Setting the band gap of TaCu3S4 (P-43m) by adjustment of the share of S replaced by Se

To find the share of S replaced by Se that brings the band gap of TaCu3S4 (P-43m) to 1.930 eV within 0.020 eV, a series of PBE calculations was run in VASP. Calculations are, however, available only at 0, 25, 50, 75 and 100 %, so the answer must be drawn from these settings alone.

A first calculation at 25 % produces 1.819 eV. The value falls short of the target. Since one run alone does not reveal the direction of change, a further calculation is performed at 75 %, yielding 1.638 eV.

The last step went the wrong way, so the next run is at 0 %, on the other side. It gives 1.926 eV. This falls within the tolerance, and the search concludes after three runs.